### Finding the pressure at which Sn3Pb5Se8 (P2/m) reaches the wanted lattice parameter c

For Sn3Pb5Se8 (P2/m), the aim is to find the pressure at which the lattice parameter c becomes 9.7505 Å, within 0.0200 Å. This was done with PET-OMat-S, using UPET 0.3.1. Keep in mind that we can run it at 0, 1.5, 3 and 6 GPa, and at no other setting.

The first run was at 1.5 GPa, with a result of 9.6378 Å. Up to now the value is too low. It is known that pressure usually shortens the lattice parameters. Following that, the search moves on to 0 GPa, where the result is 9.7373 Å. That meets the target within the tolerance, so there was no need to go further. In all, the search used two runs.